Searching among crystals that contain lithium for a chosen density

Among 8 crystals that contain lithium, the aim is one with a density of 5.03 g/cm³, give or take 0.10 g/cm³. The density is calculated with HISS+SOC in the unnamed code for one candidate after another.

Known values of mean atomic mass for all candidates are collected below.

```
candidate,mean atomic mass (u)
Li2Ga2Se3S (C2),52.79
Li2Ga2SeS3 (C2),41.06
LiGaS2 (I-42d),35.20
Li2TaNbSe6 (R3),76.16
LiGaSe2 (I-42d),58.65
LiGaSeS (I2_12_12_1),46.92
LiTaSe3 (R3c),84.96
LiNbSe3 (R3c),67.35
```

Earlier results for crystals that contain lithium show that those with a higher mean atomic mass mostly have a higher density as well, which helps guide the choice.

The first candidate is LiGaSeS, and its density comes out as 3.66 g/cm³.

Below the target, then. Next in line is LiNbSe3, chosen for its higher mean atomic mass of 67.35 u, and it gives 5.06 g/cm³.

This is the crystal the search was looking for, found after two runs.